The aim is to find the pressure at which Ti3NiSi4 (Pm) has a density of 4.863 g/cm³, to within 0.010 g/cm³. The runs use PET-OMat-S in UPET. Only a fixed set of settings can be run here: 0, 2.5, 5 and 7.5 GPa.

Run one is at 0 GPa and yields 4.592 g/cm³. So far the result is too low. We know that pressure raises the density. That points to 5 GPa, which gives 4.781 g/cm³.

The linear estimate from the last two runs is about 7.2 GPa. The closest available setting is 7.5 GPa, and it gives 4.860 g/cm³. Close enough to the target of 4.863 g/cm³. The search ends after three runs.